Strain along [100] under uniaxial stress as a control parameter for the mean nearest-neighbour distance of TaNbB2 (Amm2)

For TaNbB2 (Amm2), the strain along [100] under uniaxial stress required to bring the mean nearest-neighbour distance to 2.157 Å, within 0.002 Å, was established by a series of PBEsol calculations with Quantum ESPRESSO 7.5. The available settings are restricted to 0, +1, +2 and +3 %.

At +3 %, a value of 2.169 Å was obtained.

The value obtained so far was too high. Since stretching a crystal usually moves its atoms apart, the search moved to +2 %, which gave 2.157 Å. Agreement within the tolerance was thereby reached after two runs, and the search was ended.